This entry searches 11 point defects in crystals that contain gallium for a change in volume per atom of 1.4 % within 0.2 %, calculating one candidate at a time by PBEsol in GPAW. The distance to the site's neighbours of each candidate is known from earlier calculations and is listed below.

| candidate | crystal structure | defect | mean distance to neighbours (Å) |
|---|---|---|---|
| Ga3In2As5 | R3m | Pb-doped, cell of 30 atoms | 2.713 |
| Ga5Pd | I4/mcm | In-doped, cell of 24 atoms | 2.827 |
| ScAl2Ga3As6 | P31m | Mg-doped, cell of 36 atoms | 2.575 |
| AlGa2As3 | Imm2 | Sn-doped, +0.75% biaxial strain in the (001) plane, cell of 30 atoms | 2.584 |
| AlGa5As6 | P3m1 | In-doped, cell of 36 atoms | 2.599 |
| Ga2InAs3 | Imm2 | Ge-doped, cell of 30 atoms | 2.475 |
| Ga2CS | Cm | Zn-doped, +3.6% biaxial strain in the (10-10) plane, cell of 32 atoms | 2.079 |
| Ga3Fe | P4_2/mnm | 4.17% Ge | 2.380 |
| Al2Ga4SbAs5 | P3m1 | 25% Be | 2.348 |
| GaInAs2 | P-4m2 | Ti-doped, cell of 32 atoms | 2.500 |
| AlGaInAs3 | Pm | Pb-doped, cell of 24 atoms | 2.734 |

Among point defects in crystals that contain gallium, a larger distance to the site's neighbours has mostly gone with a larger change in volume per atom in earlier results. I let this guide which candidate to try.

The first candidate is Pb-doped AlGaInAs3, and its change in volume per atom comes out as 3.6 %.

That is too high, so I turn to a crystal with a smaller distance to the site's neighbours: Ge-doped Ga2InAs3, whose distance to the site's neighbours is 2.475 Å. It gives 0.0 %.

The linear estimate through the last two points is a distance to the site's neighbours of 2.576 Å. The nearest candidate still open is Mg-doped ScAl2Ga3As6, with 2.575 Å. The result is 0.8 %.

A linear estimate from the last two results places the target near a distance to the site's neighbours of 2.650 Å. The closest remaining candidate is In-doped AlGa5As6 (2.599 Å). It gives 1.1 %.

That is too low, so I turn to a crystal with a larger distance to the site's neighbours: Pb-doped Ga3In2As5, whose distance to the site's neighbours is 2.713 Å. It gives 1.5 %.

With this result the crystal matches the target, and I stop.